Using GPAW and PBEsol, the volume per atom of 10 crystals that contain zinc is calculated one candidate at a time until a value of 23.2 Å³ within 0.5 Å³ is found.

Known values of mean atomic mass for all candidates are given in the following table.

| candidate | mean atomic mass (u) |
|---|---|
| Na2Zn2TeC (Pmm2) | 53 |
| Zn2BeSe3 (Immm) | 63 |
| Zn2Cd2SnTe5 (Cc) | 111 |
| ZnHgSi2B4C2 (Pm) | 39 |
| LaZnAl (P-6m2) | 77 |
| Mg3ZnSi2O8 (P-3m1) | 23 |
| ZnCu (P4mm) | 64 |
| Sc4MnZnSe8 (F-43m) | 67 |
| MgZnCd2O4 (P1) | 47 |
| ZnAl2O4 (spinel) | 26 |

Earlier results for crystals that contain zinc show that those with a higher mean atomic mass mostly have a larger volume per atom. For crystals that contain zinc, this is used to guide the choice. The first candidate is Zn2BeSe3, with a calculated volume per atom of 17.1 Å³. With the result too low, LaZnAl is calculated next, as its mean atomic mass of 77 u is higher. The value obtained is 23.0 Å³. The crystal sought is thereby found, and no further candidates are examined.